At which share of Ir replaced by Pt does the lattice parameter a of Al3Ir (P6_3/mmc) reach 4.2853 Å, within 0.0008 Å? This is determined by calculations with r2SCAN in the unnamed plane-wave code. No settings other than 0, 5.56, 12.5 and 25 % can be run.

The first run is made at 5.56 %. Result: 4.2751 Å.

Result too low. A second setting, 25 %, is tested to fix the direction. It gives 4.2857 Å.

The value is within the tolerance, and the search was stopped here, after two runs.

For exactly 4.2853 Å, interpolation between runs gives about 24.27 %.